Which pressure gives Ba3Ti2PbO9 (Amm2) a band gap of 2.25 eV? A deviation of up to 0.04 eV is accepted. The band gap is calculated with mBJ in VASP. The geometries come from an earlier relaxation with PBE. Calculations can be done for 0, 4, 8 and 16 GPa and for no other setting.

At 0 GPa, the result is 1.88 eV.
The result is too low, and the first run sat at the edge of the range. So only one direction is left. Running 8 GPa gives 2.28 eV.
Close enough to the target of 2.25 eV. The search ends after two runs.